## Finding a crystal with the wanted Debye temperature among crystals that contain nickel

The goal is a Debye temperature of 434 K, within 5 K, among 13 crystals that contain nickel. We calculate candidates one by one with EAM in LAMMPS.

The table below lists the volume per atom of each candidate from earlier calculations.

\begin{tabular}{lrr}
\hline
candidate & structure & volume per atom (Å³) \\
\hline
Fe2CoNi3Pd2 & C2/m & 12.328 \\
Fe7Ni & C2/m & 11.491 \\
NiCu4 & C2/m & 11.724 \\
Fe3Co3Ni2 & P2/c & 11.223 \\
Co6NiPt & Pmm2 & 11.386 \\
CoNi4 & C2/m & 10.950 \\
Al3NiAg & R3m & 15.728 \\
FeCo2Ni4Pd & P-4m2 & 11.612 \\
CoNi2Pt & R3m & 11.911 \\
CoNi2Cu & C2/m & 11.171 \\
NiCu9Pt2 & Cmmm & 11.662 \\
CoNi2Cu & Cmmm & 11.174 \\
CoNiPd2 & Cm & 13.141 \\
\hline
\end{tabular}

Among crystals that contain nickel, a larger volume per atom mostly goes with a lower Debye temperature, according to earlier results. This guides which candidate we try. The first candidate is Fe2CoNi3Pd2, and its Debye temperature comes out as 341 K. We need a higher result, so we take CoNi2Cu (C2/m), with a smaller volume per atom of 11.171 Å³. The calculation gives 433 K. That makes this crystal the one we want, and we stop here.